Which of 12 crystals that contain tin has a mean nearest-neighbour distance of 2.256 Å, within 0.030 Å? Mean nearest-neighbour distance is calculated for one candidate at a time with PET-OMAD-S in UPET.

Each candidate is listed with its known mean atomic mass.

| candidate | mean atomic mass (u) |
|---|---|
| CdPt2Sn (P-6m2) | 155.32 |
| Hf4Ni4GeSn3 (P-43m) | 114.79 |
| GeSn2C (Pmn2_1) | 80.52 |
| SnP (P-3m1) | 74.84 |
| Sn3As4 (P6_3/m) | 93.69 |
| Sn2C (Imma) | 83.14 |
| SnAs2Te4 (I-4m2) | 111.28 |
| MoSnPbC (Pmm2) | 108.47 |
| GeSn (zinc blende) | 95.67 |
| HfSnO4 (P4/nbm) | 60.20 |
| SnO2 (fluorite) | 50.24 |
| Cu2AgSn (P-6m2) | 88.42 |

The choice of the next candidate follows a trend seen in earlier results for crystals that contain tin: a higher mean atomic mass mostly comes with a larger mean nearest-neighbour distance. The search starts with SnO2, which gives 2.202 Å. The value is too low. HfSnO4, whose mean atomic mass is higher at 60.20 u, is calculated next and gives 2.030 Å. For HfSnO4, the deviation from the target increased despite the trend in mean atomic mass. The rule of thumb does not hold in every case. Since the value is below the target, Sn2C is chosen for its higher mean atomic mass (83.14 u). Result: 2.070 Å. Below target. A candidate with a higher mean atomic mass is taken: MoSnPbC, mean atomic mass = 108.47 u, giving 2.268 Å. This is the crystal being searched for, and the search ends.